The question here is at which share of Hf replaced by Nb the lattice parameter a of HfB2 (P6/mmm) reaches 3.1260 Å, within 0.0020 Å. We'll answer it with PET-OMAD-S calculations in UPET. We can only run it at 0, 25, 50, 75 and 100 %, so those are the settings to pick from.

Starting at 75 %, we get 3.0996 Å. That's too low, and from one run we can't tell which way to go, so we try 25 %. It gives 3.1127 Å. Good direction, so we keep going to 0 %, which gives 3.1272 Å. That's within the tolerance of the target, so we can stop here.

The table below lists every run described so far, in the order it was made.

| share replaced (%) | a (Å) |
|---|---|
| 75 | 3.0996 |
| 25 | 3.1127 |
| 0 | 3.1272 |